## Screening crystals that contain zirconium by their formation energy

Out of 12 crystals that contain zirconium, we look for a crystal whose formation energy comes to -2.0358 eV/atom, allowing 0.0900 eV/atom. Its formation energy is computed candidate by candidate with r2SCAN+rVV10 in VASP 6.6.1.

The table below lists, for each candidate, the mean nearest-neighbour distance obtained in earlier calculations.

```
candidate    structure  mean nearest-neighbour distance (Å)
ZrRh3       Cu3Au type                               2.7746
Zr2TiSi2        P4/mbm                               2.5936
ZrCrN2           P-6m2                               2.1832
ZrHfTiGeO8        P222                               1.8823
ZrZnNi4          F-43m                               2.4912
ZrFe2Si2        I4/mmm                               2.3622
ZrMoTe2S2        P-6m2                               2.6942
ZrWO5             I4mm                               1.8711
ZrN          rock salt                               2.2904
ZrWTeSe3         P-3m1                               2.6548
ZrMoTeSe3         P3m1                               2.6525
Zr3HfSe8         P-4m2                               2.6677
```

For crystals that contain zirconium, earlier results suggest that the mean nearest-neighbour distance and the formation energy tend to rise together: a larger mean nearest-neighbour distance mostly comes with a higher formation energy. This guides the choice of candidates.

We start with Zr2TiSi2, for which the calculation gives -0.9120 eV/atom. Because the last value is too high, the next candidate should have a smaller mean nearest-neighbour distance. ZrN, at 2.2904 Å, is chosen and yields -2.0718 eV/atom. This crystal is therefore the one the search was looking for.